## Control of the volume per atom of LaPd2Si2 (I4/mmm) by biaxial strain in the (001) plane

At which biaxial strain in the (001) plane does the volume per atom of LaPd2Si2 (I4/mmm) reach 18.799 Å³, within 0.020 Å³? We answer this with PBE calculations in SIESTA. Calculations are available only at -0.75, 0, +0.75 and +1.5 %.

Starting at 0 % gives 18.660 Å³. The value is too low. Since stretching a crystal usually gives it more volume, the next setting is +0.75 %, which gives 18.803 Å³. With this result within tolerance, the search for 18.799 Å³ ends.